The aim was to identify which of 12 crystals that contain copper had an elastic constant C33 of 176.8 GPa within 10.0 GPa. Candidates were calculated one after the other with PET-MAD-S 1.6 in UPET 0.3.1. The volume per atom of each candidate, known from earlier calculations, is listed below.

\begin{tabular}{lr}
\hline
candidate & volume per atom (Å³) \\
\hline
BaSrCu2S2F2 (P4mm) & 17.84 \\
InCuTe2 (P3m1) & 30.23 \\
CuGePF (P4/mmm) & 14.86 \\
Hf2AlCu (Heusler) & 17.60 \\
MgCu2SnTe4 (I-4) & 30.01 \\
ScAl8Cu4 (I4/mmm) & 14.52 \\
Cu2PtRh (P4mm) & 13.12 \\
CdCuPF (P-6m2) & 17.41 \\
GaCuO2 (R-3m) & 10.91 \\
SrCuAgSi (R3m) & 21.43 \\
Cu3AuSn4 (P-3m1) & 19.71 \\
NaCuAs (P6\_3/mmc) & 20.53 \\
\hline
\end{tabular}

For crystals that contain copper, earlier results indicated that the elastic constant C33 was mostly lower when the volume per atom was larger. The choice of candidates followed this trend.

1. The search started with NaCuAs and obtained 44.5 GPa.
2. This result was too low, so a crystal with a smaller volume per atom was taken next: ScAl8Cu4, with 14.52 Å³, gave 181.8 GPa.

This crystal was accordingly the one sought, and no further candidates were examined after two runs.